**Pressure as a means of setting the change in volume per atom of MgGeO3 (C2/c)**

This study seeks the pressure that brings the change in volume per atom of MgGeO3 (C2/c) to -4.278 %, within 0.200 %, by means of PBEsol+D3(BJ) calculations with SIESTA. The set of settings at which runs were possible comprises 1.5, 3, 4.5 and 6 GPa and no others.

An initial calculation at 4.5 GPa yields -3.362 %. Because the value is too high and one run alone does not reveal which way to proceed, a second calculation at 1.5 GPa is carried out. It returns -1.201 %. The straight line through the preceding two runs meets the target at roughly 5.8 GPa. At the nearest available setting, 6 GPa, the result is -4.324 %. This falls within the tolerance, and the search is accordingly concluded.